## Finding the pressure at which LaNbO4 (C2/c) reaches a set shear modulus

Using PBEsol in VASP, I search for the pressure that gives LaNbO4 (C2/c) a shear modulus of 70 GPa, with a tolerance of 1 GPa. In this workflow I am limited to the settings 0, 4, 8 and 12 GPa.

The first run, at 0 GPa, gives 55 GPa. Because the first run, at the end of the range, gave a value that was too low, I could only move in one direction. I chose 4 GPa and obtained 62 GPa. A straight line through the last two runs reaches the target at about 8.6 GPa. The nearest available setting is 8 GPa, which gives 67 GPa. From the last two runs, a linear estimate gives roughly 10.4 GPa. I use 12 GPa, as close as the settings allow, and get 70 GPa. This result is close enough to the target of 70 GPa, and I end the search after four runs.